## Finding the share of Nb replaced by Ta that gives Nb4As3P (C2) a chosen longitudinal speed of sound

The question is this. At which share of Nb replaced by Ta does the longitudinal speed of sound of Nb4As3P (C2) reach 5.66 km/s, within 0.06 km/s? We answer it with calculations using PET-MAD-S 1.6 in UPET. Not every setting can be computed. The runs are limited to 0, 25, 50, 75 and 100 %.

A first calculation at 0 % gives 6.07 km/s. The first setting tried was the outermost one available. The value it produced was too high. Only one direction is left open. The next run uses 50 % and returns 5.44 km/s. A linear estimate from the last two runs puts the target at about 33 %. The closest setting we can use is 25 %, and it gives 5.69 km/s. That value is near enough to the target, so we stop after three runs.

Here are all the runs from this text, set out in order. The first row is the first run made.

```json
[
  {"share replaced (%)": 0, "longitudinal speed of sound (km/s)": 6.07},
  {"share replaced (%)": 50, "longitudinal speed of sound (km/s)": 5.44},
  {"share replaced (%)": 25, "longitudinal speed of sound (km/s)": 5.69}
]
```